I wanted to know at which strain along [0001] under uniaxial stress the density of AlGa3P4 (P3m1) reaches 3.662 g/cm³, within 0.005 g/cm³. I answered this with calculations using rSCAN in GPAW. The answer has to come from runs at -2, -1, 0, +1 and +2 %, as I cannot run at any other setting.

A first calculation at 0 % gives 3.640 g/cm³. So far the value is too low. Since stretching a crystal usually lowers its density, I moved to -2 %, which gives 3.687 g/cm³. A straight line through the two latest runs points to about -0.9 %. The nearest available setting is -1 %, where I obtained 3.663 g/cm³. That result lies close enough to the target of 3.662 g/cm³, and the search stops after three runs.

All runs are collected in the following table in the order in which they were carried out.

| strain (%) | density (g/cm³) |
|---|---|
| 0 | 3.640 |
| -2 | 3.687 |
| -1 | 3.663 |